## Matching the mean nearest-neighbour distance of SrHf7 (Pmm2) to a target by changing the biaxial strain in the (001) plane

Calculations with PBEsol in GPAW are used to find at which biaxial strain in the (001) plane the mean nearest-neighbour distance of SrHf7 (Pmm2) comes to 3.119 Å, within 0.002 Å. Calculations can be done at 0, +0.75, +1.5 and +2.25 % only.

At 0 %, the first run gives 3.082 Å. The last result is too low, and stretching a crystal usually moves its atoms apart. The next setting is +0.75 %. It yields 3.097 Å. A linear estimate from the last two runs puts the target near +1.85 %. We run at +1.5 %, the closest setting, and get 3.111 Å. Drawing a straight line through the last two results gives about +1.93 %. At +2.25 %, the nearest setting, the result is 3.118 Å. This value is within the tolerance of the target. The search took four runs in total.